One by one, 12 crystals that contain zinc are calculated with PBE+D3 in SIESTA, with the goal of finding an elastic constant C33 of 87.5 GPa within 5.0 GPa. Earlier calculations provide the volume per atom for all of the candidates, summarised in the table that follows.

| candidate | volume per atom (Å³) |
|---|---|
| ZnCu2GeSe4 (I-42m) | 22.1 |
| ZnCdSeS (P3m1) | 23.6 |
| ZnGeAs2 (I-42d) | 23.1 |
| MgZnSe2 (R3m) | 24.8 |
| ZnSnAs2 (I-42d) | 25.7 |
| Zn3CdO4 (P3m1) | 13.2 |
| MgZnPF (P-6m2) | 17.5 |
| Zn2TeSe (P3m1) | 26.4 |
| ZnCu2GeTe4 (I-42m) | 27.4 |
| ZnO (wurtzite) | 12.3 |
| Ba2ZnHgO4 (P4/mmm) | 18.9 |
| Zn3CdSe4 (P3m1) | 24.6 |

Earlier results for crystals that contain zinc show that those with a larger volume per atom mostly have a lower elastic constant C33. This trend guides the choice among the candidates.

We begin with MgZnPF, for which the calculation gives 165.7 GPa. As the value is too high, the next candidate should have a larger volume per atom. For MgZnSe2, with 24.8 Å³, the calculation gives 95.0 GPa. Fitting a straight line to the last two results places the target at a volume per atom of about 25.6 Å³. Among those left, ZnSnAs2 with 25.7 Å³ comes closest, and the calculation returns 90.8 GPa. The search thus ends with this crystal, which matches the target of 87.5 GPa within the tolerance. In total it took three runs.